# Pressure and the mean nearest-neighbour distance of CaTe (rock salt)

Calculations with PBEsol in GPAW show at which pressure the mean nearest-neighbour distance of CaTe (rock salt) comes to 3.113 Å, within 0.002 Å. Only the settings 0, 0.5, 1 and 1.5 GPa are available for runs.

A first run at 0 GPa gives 3.149 Å. The current result is too high. Because pressure usually brings the atoms closer together, the search turned to 1 GPa, which gave 3.124 Å.

Drawing a straight line through the last two results gives about 1.44 GPa. The run at 1.5 GPa, the nearest setting, yields 3.113 Å. This is close enough to the target of 3.113 Å. The search stops here.